## Target in-plane stress for Mg2NF (I4_1/amd): a scan over biaxial strain in the (110) plane

This search looks for the biaxial strain in the (110) plane that brings the in-plane stress of Mg2NF (I4_1/amd) to -5.1 GPa. A deviation of up to 0.5 GPa is accepted. All runs use PBEsol in SIESTA. Calculations could be carried out at -2, -1, +1 and +2 % and at no other settings.

Run one is at -1 %, with a result of -2.4 GPa. The result so far is too high. It is known that more stretching needs more tensile stress. The next run therefore uses -2 %. It gives -5.0 GPa. The tolerance is met, and the search stops after two runs.